The task is to find the biaxial strain in the (001) plane at which WMoN2 (Cc) has a density of 12.69 g/cm³, to within 0.03 g/cm³. The calculations use r2SCAN in VASP 6.6.1. Only the following settings are available for runs: -3, -2, -1 and 0 %.

The first run, at 0 %, gives 12.54 g/cm³.

Because stretching a crystal usually lowers its density, a result that is too low points toward -1 %. Running at -1 %, we obtain 12.70 g/cm³. This result is close enough to the target of 12.69 g/cm³, and we stop here after two runs.